The goal here is to find the strain along the line at right angles to a shortest lattice vector under uniaxial stress at which In8Te2Se5S (single layer) has a band gap of 1.45 eV, within 0.02 eV. We answer this with PBEsol, using VASP. The set of allowed settings is limited to -3, -1.5, 0, +1.5 and +3 %.

As a starting point, we take 0 %. The result is 1.51 eV.

This is too high, and a single run does not show which way to go. So a second run is made at +1.5 %. It gives 1.41 eV. The target 1.45 eV lies between the results for 0 % and +1.5 %, which are neighbouring settings, but neither result is within the tolerance. The closest is +1.5 %, with 1.41 eV. A straight line between the two results reaches the target at about +0.9 %.